# Al5SbAs3P (Imm2): biaxial strain in the (001) plane required for a specified mean nearest-neighbour distance

Calculations with PET-OMat-S in UPET 0.3.1 are used to find the biaxial strain in the (001) plane at which Al5SbAs3P (Imm2) has a mean nearest-neighbour distance of 2.496 Å, within 0.002 Å. The set of permitted settings is limited to -1.2, 0, +1.2 and +2.4 %.

The initial run is made at 0 % and gives 2.486 Å. The current value is too low. Since stretching a crystal usually moves its atoms apart, the next run uses +2.4 %, which gives 2.507 Å. A straight line through the last two runs reaches the target at about +1.1 %. The nearest available setting is +1.2 %, which gives 2.497 Å. This is within the tolerance of the target, and the search ends after three runs.